The question addressed here is which biaxial strain in the (0001) plane brings the mean nearest-neighbour distance of ScGaO3 (R3c) to 1.9703 Å, to within 0.0020 Å, and it is answered by a series of PET-MAD-S 1.6+D3(BJ) calculations with UPET. Within the present set of calculations, the setting can take only the values -2, -1, 0, +1 and +2 %, and values in between are not accessible.

A first calculation at 0 % gives a value of 1.9518 Å.

As the current result is too low and stretching a crystal usually moves its atoms apart, the search continues on the side this indicates, with +2 %. That run gives 1.9698 Å.

Since this falls inside the tolerance, the search ends, after two runs in total.